Finding the pressure that gives La2TiFeS6 (Fm-3m) a desired density

At which pressure does the density of La2TiFeS6 (Fm-3m) come to 4.98 g/cm³, within a tolerance of 0.01 g/cm³? To answer this, a series of r2SCAN calculations was run in the unnamed code. Calculations are available only at 0, 1.5, 3, 4.5 and 6 GPa, so the answer can be given only in terms of these settings.

At 0 GPa, the initial run produces 4.86 g/cm³. The value obtained so far is too low, and since pressure raises the density, the next run was placed at 1.5 GPa, which gave 4.93 g/cm³. From a straight line through the last two results, the target should be reached at about 2.6 GPa, and the run at the nearest available setting, 3 GPa, yields 5.00 g/cm³. The search ends without a setting that meets the tolerance. The target of 4.98 g/cm³ lies between the results at the neighbouring settings 1.5 GPa and 3 GPa, yet neither comes close enough, the nearer being 3 GPa with 5.00 g/cm³. A straight line between the two results would reach the target at about 2.6 GPa.

The table below summarises these runs, each listed in its place in the sequence of the work.

| pressure (GPa) | density (g/cm³) |
|---|---|
| 0 | 4.86 |
| 1.5 | 4.93 |
| 3 | 5.00 |